## Matching a prescribed volume per atom within a set of crystals that contain manganese

The aim is a volume per atom of 7.6 Å³ (within 0.7 Å³) among 13 crystals that contain manganese. PBE calculations in VASP treat one candidate at a time.

Below, the candidates are listed with their known mean atomic mass.

| candidate | mean atomic mass (u) |
|---|---|
| MnB6 (C2/m) | 17.1 |
| MnCl3 (Fm-3m) | 40.3 |
| MnI (CsCl type) | 90.9 |
| MnO (zinc blende) | 35.5 |
| MnC2 (cubic Laves) | 26.3 |
| MnHg (P4/mmm) | 127.8 |
| MnCu2 (P-3m1) | 60.7 |
| MnF (C2/c) | 37.0 |
| NbMn (NiAs type) | 73.9 |
| MnS (I-4m2) | 43.5 |
| MnH5 (R-3m) | 10.0 |
| MnRuN2 (P-3m1) | 46.0 |
| Lu2MnBr (P-6m2) | 121.2 |

The choice of candidates relies on a trend from earlier results for crystals that contain manganese: a higher mean atomic mass mostly goes with a larger volume per atom. Starting with MnF yields 15.6 Å³. A lower mean atomic mass is needed, and MnH5 (10.0 u) is calculated next, returning 6.5 Å³. Linear estimation from the latest pair suggests a mean atomic mass near 13.3 u, so MnB6 (17.1 u) is next, yielding 7.4 Å³. This identifies the crystal sought, which concludes the search.